## Selecting from crystals that contain indium by Young's modulus

Which of 12 crystals that contain indium has a Young's modulus of 73.5 GPa, within 9.0 GPa? We calculate the Young's modulus one candidate at a time with PET-OMat-S+D3(BJ) in UPET.

From earlier calculations, the candidates have the following volumes per atom:

| candidate | structure | volume per atom (Å³) |
|---|---|---|
| YAlInN3 | P2_1 | 14.2 |
| Ga2In6SbAs7 | Amm2 | 27.9 |
| GaIn3Se4 | Cm | 28.1 |
| Al3In2SbAs4 | R3m | 26.3 |
| YScInN3 | Cmmm | 12.9 |
| AlGaInSe2S | Cm | 25.0 |
| InSb3Te4Se2 | Pm | 29.2 |
| Sc2GaIn2N5 | Cm | 11.5 |
| GaInSeS | Cm | 23.8 |
| AlInAsN3 | P2_1 | 13.0 |
| InSb3Te3Se3 | R3m | 28.6 |
| AlInP2 | P-4m2 | 22.7 |

Earlier results show that crystals that contain indium with a larger volume per atom mostly have a lower Young's modulus. The selection follows this trend.

The first candidate, Sc2GaIn2N5, gives 265.1 GPa. Too high. A larger volume per atom is needed, so Ga2In6SbAs7 (volume per atom 27.9 Å³) is calculated, giving 67.6 GPa. This crystal meets the target of 73.5 GPa, ending the search after two runs.